Using CP2K 2026.2 with rev-vdW-DF2, we screen 9 tantalum-doped crystals one by one for a change in volume per atom of 0.64 % within 0.05 %. Earlier calculations give the distance to the site's neighbours of each candidate:

| candidate | crystal structure | defect | mean distance to neighbours (Å) |
|---|---|---|---|
| NbMoSe4 | P-6m2 | Ta-doped, cell of 24 atoms | 2.5944 |
| TiTe2 | CdI2 type | Ta-doped, cell of 27 atoms | 2.8060 |
| NbWSe4 | P-6m2 | Ta-doped, cell of 24 atoms | 2.5927 |
| Bi | R-3m | Ta-doped, cell of 32 atoms | 3.0274 |
| MoS2 | R3m | Ta-doped, cell of 36 atoms | 2.4425 |
| MoTe2 | P6_3/mmc | Ta-doped, +1% biaxial strain in the (0001) plane, cell of 24 atoms | 2.7813 |
| TiSnS4 | P2/m | Ta-doped, cell of 24 atoms | 2.4722 |
| NbSnSeS3 | P3m1 | Ta-doped, cell of 24 atoms | 2.5090 |
| TiS2 | CdI2 type | Ta-doped, cell of 27 atoms | 2.4406 |

Among tantalum-doped crystals, a larger distance to the site's neighbours has mostly gone with a smaller change in volume per atom in earlier results, and this guides the search.

The calculation begins with Ta-doped MoTe2 and yields -0.61 %.

The result falls short of the target. Next is Ta-doped NbMoSe4, with a smaller distance to the site's neighbours of 2.5944 Å, which yields 0.03 %.

Too low. A smaller distance to the site's neighbours is needed, so Ta-doped NbSnSeS3 (distance to the site's neighbours 2.5090 Å) is calculated, giving 0.08 %.

The value is too low. Ta-doped TiS2, with a smaller distance to the site's neighbours (2.4406 Å), gives 0.61 %.

This crystal fulfils the requirement, and the search is complete after four runs.